**Finding the strain along [0001] under uniaxial stress that gives Si4SnC5 (P3m1) the wanted volume per atom**

Task: find the strain along [0001] under uniaxial stress at which the volume per atom of Si4SnC5 (P3m1) reaches 11.61 Å³, within 0.02 Å³. We answer this with PBE calculations in GPAW. The available settings are -2, -1, 0, +1 and +2 %. No other values can be used.

The search starts at 0 %, with a result of 11.66 Å³. The current value is too high. Because stretching a crystal usually gives it more volume, the next setting is -1 %. This run gives 11.57 Å³. Settings -1 % and 0 % sit next to each other. The target 11.61 Å³ falls between their results. Neither is close enough. The nearer one is -1 %, with 11.57 Å³. Drawing a line between them, we reach the target at about -0.6 %.